Looking through point defects in crystals that contain sulfur for a target change in volume per atom

I looked for a crystal with a change in volume per atom of -0.8 %, within 0.1 %, among 11 point defects in crystals that contain sulfur, working through them one at a time with PBE+D3(BJ) in the unnamed plane-wave code.

Earlier calculations give the distance to the site's neighbours for every candidate, and I have collected these in the following table.

| candidate | crystal structure | defect | mean distance to neighbours (Å) |
|---|---|---|---|
| Pt2Se3S | P3m1 | 3.7% Sb | 2.630 |
| NbSnSeS3 | P3m1 | 8.33% Cl | 2.726 |
| TiNbW2Se4S4 | P-6m2 | 6.25% Sb | 2.803 |
| TaW2MoS8 | Pmm2 | Fe-doped, cell of 48 atoms | 2.305 |
| WMoSe3S | Cm | Sb-doped, cell of 24 atoms | 2.729 |
| NbMoS4 | P-6m2 | W-doped, +3% biaxial strain in the (0001) plane, cell of 24 atoms | 2.431 |
| Hf2SeS3 | P3m1 | Cl-doped, cell of 24 atoms | 2.649 |
| NbSeS | Pm | 12.5% Bi | 2.811 |
| TiPdMoS6 | Cm | As-doped, cell of 27 atoms | 2.699 |
| Hf2TeSe2S | P3m1 | P-doped, cell of 24 atoms | 2.535 |
| W3Se2S4 | Cm | 8.33% Cl | 2.487 |

Since earlier results for point defects in crystals that contain sulfur show that a larger distance to the site's neighbours mostly comes with a larger change in volume per atom, I let this guide the choice.

The search began with W-doped NbMoS4, at -0.2 %.

To bring the value down, the next candidate needed a smaller distance to the site's neighbours, so I took Fe-doped TaW2MoS8 (2.305 Å), which gave -0.8 %.

This is therefore the crystal the search was meant to find, reached after two runs.